## Ta5Ag3 (C2/m): reaching a target volume per atom by varying the biaxial strain in the (010) plane

We vary the biaxial strain in the (010) plane for Ta5Ag3 (C2/m). The goal is a volume per atom of 17.45 Å³, within 0.02 Å³. The calculations use PBEsol in Quantum ESPRESSO. The calculations can be done only at -0.8, 0, +0.8 and +1.6 %.

We begin with 0 %. This gives 17.30 Å³.

So far the result is too low. Since stretching a crystal usually gives it more volume, we move to +0.8 %. The result is 17.46 Å³.

This value is close enough to the target. No further runs are needed.